### Which of the films with (10-10) faces has the wanted electron affinity

The task is to pick from 11 films with (10-10) faces the one whose electron affinity is 2.148 eV, to within 0.080 eV. Each candidate in turn is calculated with PBE, using VASP. The structures were relaxed beforehand with PBEsol.

The band gap of every candidate is known from earlier calculations. The table lists them.

| candidate | crystal structure | film | band gap (eV) |
|---|---|---|---|
| SiGe2Sn(10-10) | P6_3mc | 10.7 Å, H-capped | 0.45 |
| SiC(10-10) | P6_3mc | 5.3 Å, H-capped | 3.16 |
| Ti2InN3(10-10) | P-3m1 | 5.3 Å | 0.88 |
| LiBr(10-10) | wurtzite | 14.3 Å | 4.95 |
| ScIn3N4(10-10) | – | 12 Å, Sc at the surface | 0.73 |
| AlInO3(10-10) | P6_3/mmc | 11.3 Å | 1.36 |
| CdTe(10-10) | P3_121 | 5.2 Å | 1.23 |
| Al2GaInO6(10-10) | P-3m1 | 11.0 Å | 1.67 |
| CdSe(10-10) | wurtzite | 3.7 Å | 1.75 |
| BaCl2(10-10) | P-62m | 20.8 Å | 4.63 |
| Ge3Sn(10-10) | P-3m1 | 14.4 Å, H-capped | 0.16 |

Among films with (10-10) faces, those with a larger band gap mostly have a smaller electron affinity, according to earlier results. The search follows this. Starting with CdSe(10-10), we obtain 3.780 eV. Since the value is too high, the next candidate has a larger band gap. That is BaCl2(10-10), with 4.63 eV. Its result is 2.195 eV. That matches the target of 2.148 eV. The search ends here.